For 16 crystals that contain gallium, the question is which one has a Young's modulus of 32 GPa within 3 GPa. Runs use PET-OMAD-S with UPET, one crystal at a time. Earlier calculations provide the formation energy for all candidates, as shown here.

| candidate | structure | formation energy (eV/atom) |
|---|---|---|
| Li4Ga2CdPd | R3m | −0.4200 |
| Ga2In3P5 | I-4m2 | −0.2622 |
| AlGa2AsP2 | I-4m2 | −0.4208 |
| Zr3HfGa2 | Fmm2 | −0.4900 |
| Ga5Sb4As | R3m | −0.1446 |
| AlGa2In3AsP5 | P1 | −0.3019 |
| Al2Ga2InAs5 | R3m | −0.3182 |
| GaCuSe2 | I-42d | −0.4548 |
| ScGa2In3N6 | Cm | −0.4515 |
| TiGa3 | I4/mmm | −0.4308 |
| Al2GaIn2As4P | Cm | −0.3139 |
| GaCuTeSe | Cc | −0.3295 |
| Ga3Cu2 | P-3m1 | −0.0598 |
| LuYGaN3 | P3m1 | −1.1656 |
| Y3Ga2InN6 | P3m1 | −0.8940 |
| Ga3InAsN3 | P3m1 | −0.1696 |

In earlier results for crystals that contain gallium, those whose formation energy is higher mostly have a lower Young's modulus. The selection follows this rule, restricted to crystals that contain gallium. A first calculation for Y3Ga2InN6 yields 103 GPa. Above target, so a higher formation energy is needed. GaCuTeSe, at −0.3295 eV/atom, gives 65 GPa. Too high: the search moves to a higher formation energy, choosing Ga3Cu2 (−0.0598 eV/atom). The result is 31 GPa. Target reached: Ga3Cu2 gives 31 GPa, after three runs in total.